I want to find, among 9 crystals that contain scandium, one with an effective hole mass of 0.533 mₑ within 0.060 mₑ. Each candidate is calculated separately with PBE in SIESTA 5.4.2. Before these calculations, I relaxed the crystal structures with r2SCAN. Here is the minimum direct gap of each candidate as known from earlier calculations.

\begin{tabular}{lr}
\hline
candidate & minimum direct gap (eV) \\
\hline
Sc3AlIn3N7 (Cm) & 1.36 \\
ScAlO3 (R-3) & 4.49 \\
ScTaO4 (I4\_1/a) & 4.06 \\
ScIn2BN4 (P3m1) & 0.78 \\
CsScHf2O6 (Amm2) & 3.66 \\
ScNbO4 (Cmmm) & 2.16 \\
ScInO3 (R-3c) & 2.05 \\
ScGa2BN4 (P3m1) & 2.61 \\
La2ScAl3O9 (P-3m1) & 2.28 \\
\hline
\end{tabular}

Among crystals that contain scandium, a larger minimum direct gap has mostly gone with a larger effective hole mass in earlier results, and this guides my choice.

I start with CsScHf2O6, whose effective hole mass comes out as 1.855 mₑ.

The value is too high, so the next candidate is ScIn2BN4, with a smaller minimum direct gap of 0.78 eV. It yields 0.424 mₑ.

A linear estimate from the last two results gives a minimum direct gap of about 1.00 eV. The closest remaining candidate is Sc3AlIn3N7 (1.36 eV), which yields 0.736 mₑ.

Answer: no match found. Going by the results so far and the rule I followed, the minimum direct gap of the wanted crystal should lie between 0.78 eV and 1.36 eV. No untried candidate falls in this interval. The nearest value came from ScIn2BN4, with 0.424 mₑ.